Task: find the pressure at which the density of CuScO2 (R-3m) reaches 4.62 g/cm³, within 0.01 g/cm³. Calculations with r2SCAN in VASP. Runs are available only at 0, 1.5, 3, 4.5 and 6 GPa.

At 0 GPa: 4.55 g/cm³. Because pressure raises the density, a value that is too low calls for a step toward 3 GPa. Run at 3 GPa: 4.64 g/cm³. Target lies between the results at 0 GPa and 3 GPa. Next run at 1.5 GPa: 4.59 g/cm³. The two neighbouring settings 1.5 GPa and 3 GPa bracket the target of 4.62 g/cm³, yet both results are outside the tolerance, so the search stops here. Nearest result: 4.64 g/cm³, for 3 GPa. Linear estimate of where the target would be reached: 2.4 GPa.